**Dependence of the volume per atom of Zn3CdO4 (P3m1) on biaxial strain in the (0001) plane**

The aim was to find the biaxial strain in the (0001) plane for which the volume per atom of Zn3CdO4 (P3m1) equals 13.700 Å³ within 0.020 Å³. All runs used PBE in VASP. Calculations are available only at the following settings: -1.5, -0.75, 0, +0.75 and +1.5 %.

An initial calculation at 0 % yields 13.472 Å³. It is known that stretching a crystal usually gives it more volume. As the value so far was too low, the search moved to +1.5 %, where the result was 13.687 Å³. This lies within the tolerance of the target value, and the search therefore stops here.